Which of these 14 crystals that contain chromium has a shear modulus of 49.47 GPa, give or take 5.00 GPa? One candidate at a time, PET-OMat-S calculations in UPET answer that.

For each candidate, the mean nearest-neighbour distance is available from earlier calculations:

| candidate | mean nearest-neighbour distance (Å) |
|---|---|
| MnCrNi2As2 (Pm) | 2.3818 |
| Sr2HfCrO6 (P4/mmm) | 2.1178 |
| CrNiSb (P-62m) | 2.5968 |
| CrMoN2 (Pmm2) | 2.0939 |
| HfTiCr2N4 (P2/m) | 2.1095 |
| CrPt3Si4 (R3) | 2.4908 |
| CrWO6 (P2_1) | 1.7537 |
| CrFeSb2 (P-3m1) | 2.6391 |
| CrCuGe2O6 (R3) | 1.9246 |
| ZnCr4Ga (P4/nmm) | 2.4780 |
| CrInCuRu (P4mm) | 2.5916 |
| Nb2CrWN2 (P4mm) | 2.1309 |
| CrAlMo4N6 (R3) | 2.0820 |
| Cr3Mo3Pb2 (R32) | 2.6063 |

Among crystals that contain chromium, a larger mean nearest-neighbour distance mostly goes with a lower shear modulus, at least in earlier results. That is a useful guide here.

1. First up is Cr3Mo3Pb2, which gives 39.75 GPa.
2. Too low. Moving to a smaller mean nearest-neighbour distance, the next candidate is CrInCuRu at 2.5916 Å, giving 35.54 GPa.
3. Here CrInCuRu breaks the rule of thumb, moving away from the target, so more than mean nearest-neighbour distance matters. With the last result too low, CrPt3Si4 follows (mean nearest-neighbour distance 2.4908 Å, which is smaller), and it gives 46.12 GPa.

This crystal matches 49.47 GPa within tolerance, which ends the search.